### Searching films that contain zirconium for a given ionisation energy

Find, among 11 films that contain zirconium, one with an ionisation energy of 7.6 eV within 0.1 eV. Each candidate is calculated in turn with PBEsol in GPAW 26.7.0. The geometries come from an earlier relaxation with another method, PBE. From earlier calculations, the candidates have the following values of band gap.

| candidate | crystal structure | film | band gap (eV) |
|---|---|---|---|
| Zr3Ti3Se4O8(001) | – | 8 Å, Se at the surface | 0.990 |
| Zr2HfO6(010) | – | 8 Å, Hf at the surface | 2.146 |
| Zr3Se2O4(100) | – | 7 Å, Se at the surface | 0.195 |
| ZrTiO4(100) | I-4m2 | 3.9 Å | 3.428 |
| ZrGeO4(001) | – | 11 Å, O at the surface | 3.444 |
| ZrHfTi2O8(100) | I-4m2 | 3.4 Å | 3.128 |
| ZrHfO4(010) | Pmmn | 5.4 Å | 2.567 |
| ZrSiC2(010) | Pmc2_1 | 6.2 Å | 0.207 |
| Na4ZrCO6(100) | C2 | 14.0 Å | 2.958 |
| Zr2WO6(010) | – | 8 Å, W at the surface | 1.326 |
| Zr2SnO6(010) | – | 8 Å, Sn at the surface | 1.591 |

Use the trend found earlier for films that contain zirconium: a larger band gap mostly means a higher ionisation energy. The search begins with Zr2HfO6(010), giving 4.0 eV. Too low, so the next pick has a larger band gap: ZrGeO4(001), 3.444 eV, giving 7.6 eV. Its value matches 7.6 eV within the tolerance, so this is the crystal looked for.